The aim here is to find the share of K replaced by Rb at which KF (rock salt) has a longitudinal speed of sound of 3.50 km/s, within 0.06 km/s, using PBEsol calculations in VASP 6.6.1. The permitted settings are fixed at 0, 25, 50, 75 and 100 %, and no other values can be requested.

Starting at 25 % gives a value of 4.32 km/s.

The result exceeds the target. To establish the direction, a further run is made at 0 %, returning 4.75 km/s.

A linear estimate from the last two results puts the target at roughly 73 %, so the next run is at 75 %. It gives 3.74 km/s.

The last two runs, joined by a straight line, point to about 93 %. Running at the nearest available setting, 100 %, gives 3.53 km/s.

The result is close enough to 3.50 km/s, and the search stops here after four runs.

A complete list of the runs, in chronological order, is given below.

```
share replaced (%),longitudinal speed of sound (km/s)
25,4.32
0,4.75
75,3.74
100,3.53
```